This protocol describes a search for the pressure at which the density of BiO2 (P4_2/mnm) equals 8.786 g/cm³ within 0.020 g/cm³. All runs use r2SCAN in VASP 6.6.1. Each run must use one of the settings 0, 2, 4 and 8 GPa. Other settings are not available.

We begin with 0 GPa, which yields 8.656 g/cm³. Known from physics: pressure raises the density. With the current value too low, the search moves to 4 GPa and obtains 8.899 g/cm³. The last two runs, joined by a straight line, point to roughly 2.1 GPa. At 2 GPa, the nearest setting available, the result is 8.780 g/cm³. At 2 GPa, with 8.780 g/cm³, the target of 8.786 g/cm³ is met after three runs.

The table below lists every run described above, in the order in which it was made.

| pressure (GPa) | density (g/cm³) |
|---|---|
| 0 | 8.656 |
| 4 | 8.899 |
| 2 | 8.780 |